Which of 10 crystals that contain gallium has a volume per atom of 13.3 Å³, within 0.5 Å³? The volume per atom is calculated with PBE+D4 in CP2K for one candidate at a time.

For each candidate the mean atomic mass is known in advance:

| candidate | structure | mean atomic mass (u) |
|---|---|---|
| Ga4AsP3 | P-43m | 56 |
| GaInN2 | P3m1 | 53 |
| Al3Ga4As6P | R3m | 60 |
| GaSe | P6_3/mmc | 74 |
| Al3Ga2InAs6 | Cm | 65 |
| GaInO3 | C2/m | 47 |
| GaInO2 | P6_3/mmc | 54 |
| GaInSe2 | P6_3mc | 86 |
| LiGaO2 | P3m1 | 27 |
| GaAlP2 | P-4m2 | 40 |

Earlier results for crystals that contain gallium show that those with a higher mean atomic mass mostly have a larger volume per atom. This guides the choice of candidates.

1. Candidate 1, GaInSe2: volume per atom 27.0 Å³.
2. Above target. GaInO3, whose mean atomic mass is lower at 47 u, gives 12.7 Å³.
3. A straight line through the last two results puts the target at a mean atomic mass of about 49 u. Nearest among those left: GaInN2 (53 u), giving 13.7 Å³.

This crystal satisfies the search for 13.3 Å³. Total: three runs.